**Worked example: searching crystals of space group P2_1 for a given density**

Problem: which of 14 crystals of space group P2_1 has a density of 6.8 g/cm³, within 0.2 g/cm³? The density is calculated for one candidate at a time with PBEsol in SIESTA 5.4.2.

We start from the mean atomic mass, which is known for all candidates:

| candidate | mean atomic mass (u) |
|---|---|
| Pd2TeSe3 | 96.2 |
| CrMoSi2 | 51.0 |
| YNbO4 | 41.0 |
| GaFe2P | 53.1 |
| FeWSn2 | 119.3 |
| Si3Ge3Sn2 | 67.4 |
| GaOs2P | 120.3 |
| InNiCuSb | 89.7 |
| InCo2As | 76.9 |
| CoNiSi2 | 43.4 |
| InCo2P | 65.9 |
| InCo2Sb | 88.6 |
| CoPdSi2 | 55.4 |
| GaRu2P | 75.7 |

Earlier results for crystals of space group P2_1 show that those with a higher mean atomic mass mostly have a higher density. This guides the choice of the next candidate.

To start, we take GaFe2P, which gives 7.7 g/cm³. To bring the result down, the search picks a crystal with a lower mean atomic mass: CoNiSi2 (43.4 u). It gives 6.7 g/cm³. With this crystal the search ends after two runs.